### Reaching a target volume per atom in GaN (zinc blende) through the biaxial strain in the plane normal to [111]

The task is to find the biaxial strain in the plane normal to [111] that gives GaN (zinc blende) a volume per atom of 10.85 Å³ within 0.04 Å³. Each run is an LDA calculation in the unnamed plane-wave code. The set of possible settings is fixed: -2.5, -2.08, -1.25, -0.42, 0 and +2.08 %.

I started at -2.08 %, which gives 10.70 Å³. So far the value is too low. The next setting follows from the fact that stretching a crystal usually gives it more volume, which points to -1.25 %. Its result is 10.84 Å³. The value is acceptably close to 10.85 Å³, so no further runs are needed.